At which share of Rh replaced by Ru does the volume per atom of Rh (fcc) reach 14.095 Å³, within 0.006 Å³? Calculations with MACE-MPA-0 in MACE answer this. We can run at 0, 25, 50, 75 and 100 %. No other settings are possible.

First run: at 75 %, the value is 14.045 Å³. This is too low. One run does not show which way to go. A second run at 25 % gives 14.094 Å³. This result meets the target. The search stops after two runs.